## Finding the pressure that gives Al7GaN8 (Cm) a chosen lattice parameter a

This section finds the pressure at which Al7GaN8 (Cm) has a lattice parameter a of 11.392 Å, within 0.008 Å. The runs use CHGNet 0.3.0 in the chgnet package. Values can be obtained at 0, 2.5, 5 and 7.5 GPa, but not in between.

A first run is made at 0 GPa. The result is 11.442 Å.

The result so far is too high. Since pressure usually shortens the lattice parameters, the next setting is 5 GPa. It gives 11.344 Å.

By a linear estimate from the last two runs, the target lies at about 2.6 GPa. The next run is at 2.5 GPa, the closest setting. It gives 11.396 Å.

That is within the tolerance, so no further run is needed.